Search among 10 crystals of space group Cm for an estimated Vickers hardness of 8.19 GPa, tolerance 0.20 GPa. Each candidate run separately with PET-OMat-S in UPET 0.3.1. Known from earlier runs: the mean nearest-neighbour distance of each candidate. See the table.

```
candidate    mean nearest-neighbour distance (Å)
B4PN3                                     1.6189
Ga6SbAs5                                  2.5035
Si14GeSn                                  2.3801
AlGa5As6                                  2.4874
Al3GaB2As5P                               2.2418
Al5InAs5P                                 2.4553
AlIn4As5                                  2.6146
Si3GeSnC                                  2.1428
Ga4In2AsN5                                2.0490
Al5GaSb2As4                               2.5147
```

Earlier results on crystals of space group Cm: as the mean nearest-neighbour distance rises, the estimated Vickers hardness mostly falls. A larger mean nearest-neighbour distance usually means a lower estimated Vickers hardness. This guides which candidate to try.

1. First calculation, Ga6SbAs5: 5.30 GPa.
2. This is below the target, so a crystal with a smaller mean nearest-neighbour distance is next: Si14GeSn, with 2.3801 Å. It gives 8.17 GPa.

This is the crystal we were looking for. The search ends.